This section determines the thickness of a film with (001) faces at which the mean nearest-neighbour distance of NbS2 (I4_1/amd) equals 2.3860 Å to within 0.0010 Å, using PBEsol calculations in VASP. Only the settings 4.8, 7.2, 9.5 and 11.9 Å are accessible to the calculations.

A first calculation at 7.2 Å gives 2.3760 Å.
The first result lies below the target, but the direction in which to proceed cannot be inferred from one run. At 11.9 Å, the value is 2.3912 Å.
The target is enclosed by the runs at 7.2 Å and 11.9 Å. A run at 9.5 Å, which lies between them, gives 2.3860 Å.
With this result inside the tolerance, the search ends.